Finding the thickness of a film with (100) faces at which Li3PSe2S2 (P-42_1m) reaches a target band gap

Which thickness of a film with (100) faces gives Li3PSe2S2 (P-42_1m) a band gap of 2.47 eV? We accept results within 0.03 eV. The calculations use the unnamed code with PBE. The choice is limited to 6.2, 9.2, 12.3 and 15.4 Å. A run at a setting in between is not possible.

At 9.2 Å, the first run gives 2.05 eV. The result is too low, and one run cannot tell us which way to move. At 12.3 Å we get 1.95 eV. That step made things worse. We go the other way, to 6.2 Å, which gives 2.45 eV. It is within the tolerance. So three runs were enough to reach the target.